## Screening of crystals that contain gallium for a target band gap

It was to be determined which of 10 crystals that contain gallium has a band gap of 0.46 eV within 0.07 eV. Candidates were calculated one after the other using VASP 6.6.1 at the HSE03 level. The calculations were based on structures relaxed in advance with PBEsol. For all candidates, the mean atomic mass was known beforehand. The values are given below.

| candidate | structure | mean atomic mass (u) |
|---|---|---|
| AlGaSbN | P3m1 | 58.12 |
| GaP | zinc blende | 50.35 |
| Ga2InSb3 | I-4m2 | 103.26 |
| ScGaO3 | R-3 | 32.54 |
| Ga3As2P | P3m1 | 65.00 |
| Ga3InAs2P2 | Cm | 66.97 |
| Sr2CaGa3Si3H3 | R3 | 42.65 |
| Ga2InAs3 | I-4m2 | 79.84 |
| GaInCu2Se4 | I-4 | 78.44 |
| GaIn4Sb5 | Imm2 | 113.78 |

Earlier results for crystals that contain gallium show that those with a higher mean atomic mass mostly have a smaller band gap. This is used to guide the choice of candidates. A first calculation for GaInCu2Se4 gave 0.88 eV. The value exceeds the target. Accordingly, Ga2InAs3, whose mean atomic mass is higher at 79.84 u, was calculated next and yielded 0.76 eV. A result above the target was obtained, so Ga2InSb3 was selected, having a higher mean atomic mass of 103.26 u. The calculation gave 0.45 eV. This crystal meets the tolerance and is recorded as the result of the search, which required three runs.